### Tuning the biaxial strain in the (001) plane to reach a chosen minimum direct gap for SiO2 (rutile)

We wanted to find the biaxial strain in the (001) plane at which the minimum direct gap of SiO2 (rutile) came to 4.66 eV, within 0.03 eV, and answered this with RPBE calculations in ABINIT. Only -1.5, 0, +1.5 and +3 % were open to calculation, so the answer had to be chosen from among these values.

At 0 %, the first calculation gave 5.03 eV. The value was too high. Since one run could not tell us the direction, we tried +1.5 % next and obtained 4.83 eV. The linear estimate from the last two runs was about +2.8 %. The closest setting available was +3 %, and it gave 4.67 eV. The result was close enough to 4.66 eV, within the tolerance, and the search stopped here.